I used PBEsol in the unnamed code to find which of 15 crystals that contain iron reaches a density of 7.39 g/cm³. The tolerance was 0.20 g/cm³, and each run covered one candidate. Below is the mean atomic mass of each candidate, known before the search.

```
candidate  structure  mean atomic mass (u)
Fe5Co4Pd      P4/mmm                  62.1
FeNi2C            Cc                  46.3
MnFeC2O6         R-3                  23.1
Fe2Co3Ge       P-3m1                  60.2
FeCo2Ni         Pmmm                  58.1
RbFe2Bi2      I4/mmm                 123.0
FePb           P2_13                 131.5
MnAlFe2      Heusler                  48.4
Fe2Si          P-3m1                  46.6
LiFeO2          R-3m                  23.7
NaZr2FeO6       Amm2                  35.7
FeNi            C2/m                  57.3
Sr2FeTeO6       I4/m                  45.5
BiFeO3           R3m                  62.6
Al3Fe5          Cmmm                  45.0
```

Among crystals that contain iron, a higher mean atomic mass mostly goes with a higher density. That is what earlier results show. It guided my choice here. I started with Al3Fe5, which gives 6.72 g/cm³. The value is too low. Next came FeCo2Ni, with a higher mean atomic mass of 58.1 u. That gives 9.10 g/cm³. From the last two runs, a linear estimate gives a mean atomic mass of roughly 48.7 u. MnAlFe2 has 48.4 u, the nearest of those left. The result is 7.32 g/cm³. This is the one. The search among the crystals stops here.